Target: a mean nearest-neighbour distance of 2.4645 Å for Al4P2TeSe (Fmm2), with a tolerance of 0.0010 Å. We vary the pressure and calculate each case with PBEsol in VASP. Only 0, 1.5, 3 and 6 GPa are possible settings for a run here.

The first run, at 3 GPa, gives 2.4529 Å.

So far the result is too low. The physics helps here: pressure usually brings the atoms closer together. Following that, we run 0 GPa and obtain 2.4644 Å. That is inside the tolerance. No further runs are needed.